Search among crystals that contain lithium for a target formation energy

We set out to find which of 12 crystals that contain lithium has a formation energy of -2.1447 eV/atom, within 0.0800 eV/atom, calculating the formation energy with MACE-MPA-0+D3(BJ) in MACE 0.3.16 for one candidate at a time. Previous calculations provide the volume per atom for all candidates, which are summarised in the table that follows.

```
candidate           volume per atom (Å³)
Li2GeO3 (Cmc2_1)                   10.74
LiAlO2 (I4_1/amd)                   7.82
NaLiTe (P4/nmm)                    23.41
LiAlCd2Te4 (I-42m)                 31.91
LiZr2BiS6 (Pmm2)                   25.51
Li3PO4 (Pmn2_1)                     9.73
KLiSe2 (P6_3/mmc)                  25.22
LiPSe2 (Cm)                        19.19
LiInO2 (I4_1/amd)                  10.92
NaLiS2 (P-6m2)                     18.42
LiGaO2 (I4_1/amd)                   8.69
LiGaCl4 (C2/m)                     21.17
```

For crystals that contain lithium, previous results indicate that the formation energy tends to be higher where the volume per atom is larger, and the choice of the next candidate followed this trend.

A first calculation, for LiAlO2, yielded a formation energy of -2.9367 eV/atom. This is too low, so we turned next to a crystal with a larger volume per atom, namely NaLiS2, whose volume per atom is 18.42 Å³. It gave -0.9767 eV/atom. A linear estimate from the latest two points places the target at a volume per atom of about 12.10 Å³, and LiInO2, whose volume per atom of 10.92 Å³ is closest among those left, gave -1.9477 eV/atom. Following a straight line through the previous two results, we looked for a volume per atom near 9.40 Å³. The best match left was Li3PO4, with 9.73 Å³, and it gave -2.6169 eV/atom. With the value below the target, we moved to Li2GeO3, whose volume per atom of 10.74 Å³ is larger, and found -2.1806 eV/atom. That matches the target of -2.1447 eV/atom, and the search was complete.